At which strain along [001] under uniaxial stress does the mean nearest-neighbour distance of Ti2SiGe (Pmmm) reach 2.601 Å, within 0.001 Å? We answer this with LDA calculations in CP2K 2026.2. Only the settings -3, -2, -1 and 0 % are available, so the search is limited to these values.

The search opens with a run at 0 %, which gives 2.585 Å. The value from the first run, made at the extreme setting, is too low. With only one direction left, we take -1 % next. The result is 2.592 Å. A linear estimate based on the last two runs gives -2.3 %. Next is -2 %, the closest available setting, with a result of 2.600 Å. The result matches the target within the tolerance, so we stop here.